Question: which of 9 films with (11-20) faces has a surface energy of 1.27 J/m², within 0.05 J/m²? The surface energy is calculated with PBE in the unnamed code, one candidate at a time.

Each candidate has a known mean nearest-neighbour distance from earlier work. The values are these:

| candidate | crystal structure | film | mean nearest-neighbour distance (Å) |
|---|---|---|---|
| Ge2PbC(11-20) | P-6m2 | 5.9 Å | 2.141 |
| Li5Al4(11-20) | P-3m1 | 4.5 Å | 2.665 |
| ScNbC2(11-20) | R-3m | 8.0 Å | 2.169 |
| Bi(11-20) | R-3m | 9.2 Å | 3.066 |
| ScInN2(11-20) | P3m1 | 7.1 Å | 2.069 |
| SrCeO3(11-20) | P3m1 | 7.7 Å | 2.208 |
| CdHgS2(11-20) | R3m | 10.5 Å | 2.526 |
| Pb4TeSeS2(11-20) | R3m | 4.4 Å | 2.804 |
| Al2Ni3Cu3(11-20) | R-3m | 6.1 Å | 2.446 |

Earlier data on films with (11-20) faces help here. Those with a larger mean nearest-neighbour distance tend to have a lower surface energy. So the mean nearest-neighbour distance points to the next candidate.

First candidate: ScNbC2(11-20), giving 2.95 J/m². Since the result is too high, the next candidate has a larger mean nearest-neighbour distance. This is Pb4TeSeS2(11-20), with 2.804 Å. Its result: 0.16 J/m². The last two results define a straight line. It meets the target near a mean nearest-neighbour distance of 2.551 Å. Closest left: CdHgS2(11-20), at 2.526 Å, giving 0.26 J/m². The result is below the target. So the next pick is SrCeO3(11-20), with a smaller mean nearest-neighbour distance of 2.208 Å. It gives 0.73 J/m². Summary of the search. Expected range of the mean nearest-neighbour distance: 2.169 Å to 2.208 Å. Untried candidates in that range: none. Closest result: SrCeO3(11-20), with 0.73 J/m². The search ends without finding the wanted crystal.